### Exercise: choosing from films that contain bromine by ionisation energy

The exercise asked which of 10 films that contain bromine had an ionisation energy of 6.7 eV, within 0.1 eV. The ionisation energy was calculated with LDA in GPAW 26.7.0, one candidate at a time.

The band gap of each candidate was already known from earlier calculations and is listed below.

```
candidate          crystal structure    film  band gap (eV)
Na2BrCl(11-20)                  R-3m   8.0 Å            3.9
CsPbBr3(100)                  I4/mcm   7.9 Å            2.5
LiBr(001)                  rock salt   8.1 Å            4.9
BaSrCuBrO2(11-20)                R3m   8.2 Å            1.5
TiBrCl(101)                   P4/nmm  10.8 Å            0.3
Zn2AsBr(11-20)                   R3m   4.1 Å            2.3
Y3C2Br(11-20)                  P-3m1   7.2 Å            0.4
K2BrCl(11-20)                   R-3m   4.4 Å            4.3
Na4Br2O(001)                  I4/mmm   7.3 Å            2.2
RbBr(110)                  CsCl type  16.8 Å            3.7
```

The choice was guided by earlier results for films that contain bromine: among them, a larger band gap mostly came with a higher ionisation energy. The first candidate was CsPbBr3(100), whose ionisation energy came out as 6.2 eV. Since the value was below the target, the search moved to a larger band gap with Na2BrCl(11-20), at 3.9 eV, which gave 6.3 eV. The last value fell short of the target, so K2BrCl(11-20), with its larger band gap of 4.3 eV, was calculated next, giving 6.1 eV. The calculation for K2BrCl(11-20) moved the result away from the target. The rule of thumb had not held here, so band gap could not be the whole story, and we went on. Since the value was below the target, the search moved to a larger band gap with LiBr(001), at 4.9 eV, which gave 6.7 eV. The value was close enough to 6.7 eV, and the search stopped with this crystal.